At what thickness of a film with (111) faces does the minimum direct gap of Ca2OsH6 (Fm-3m) come to 2.81 eV, within 0.01 eV? This is settled by calculations with CP2K 2026.2 using PBE. Only the settings 4.1, 8.3, 12.4 and 16.5 Å are accessible to the calculations, which restricts the comparison to these points.

At 8.3 Å, the initial calculation yields 2.77 eV. Being too low, the value calls for a second run to find the direction, and at 16.5 Å this yields 2.68 eV. Reversing direction after a step the wrong way, the search continues at 4.1 Å and obtains 2.80 eV. As this result falls within the tolerance around the target of 2.81 eV, the search stopped at this point.